# Selecting crystals of space group Cmm2 that contain oxygen by band gap

Which of 11 crystals of space group Cmm2 that contain oxygen has a band gap of 0.7 eV, within 0.1 eV? Candidates are calculated one after another with PBE in CP2K. All structures were first relaxed with PBEsol.

Below, the candidates appear with their mean atomic mass, which is known in advance.

| candidate | mean atomic mass (u) |
|---|---|
| WSiGe2O8 | 40.43 |
| SiGe2PbO8 | 42.38 |
| Ti2SiSnO8 | 30.88 |
| Zr2SiSnO8 | 38.10 |
| Hf2SiSnO8 | 52.65 |
| HfSiGe2O8 | 39.99 |
| TaNbW2O8 | 64.13 |
| SiGeSn2O8 | 38.84 |
| W2Te3O3 | 99.81 |
| W2Se3O3 | 81.57 |
| CrWMo2O8 | 46.31 |

Among crystals of space group Cmm2 that contain oxygen, a higher mean atomic mass has mostly gone with a smaller band gap in earlier results, and the search uses this to choose.

Starting with Ti2SiSnO8 gives 1.6 eV. Since the result exceeds the target, CrWMo2O8 follows, its mean atomic mass being higher at 46.31 u. The result is 0.0 eV. From a linear estimate the target lies near a mean atomic mass of 39.56 u. Among the candidates left, HfSiGe2O8 at 39.99 u is closest. It returns 2.2 eV. On a straight line through the previous two results, the target falls at a mean atomic mass of about 44.30 u. Next is SiGe2PbO8 (42.38 u), giving 0.7 eV. The search ends here, since this crystal meets the target of 0.7 eV.